To determine at which thickness of a film with (001) faces the mean nearest-neighbour distance of Zr2Cu (I4/mmm) comes to 2.856 Å (within 0.002 Å), we performed a series of SevenNet-0 calculations with SevenNet 0.13.0. Runs can be carried out only at 5.5, 11, 16.6 and 22.1 Å, with no intermediate settings.

At 16.6 Å, the initial run returns 2.850 Å. The result lies below the target. Because the direction of change is not yet known, a second run at 11 Å was performed, which gives 2.839 Å. The value moved away from the target. Going in the opposite direction, to 22.1 Å, gives 2.855 Å. With this result inside the tolerance, the search stops, having taken three runs in total.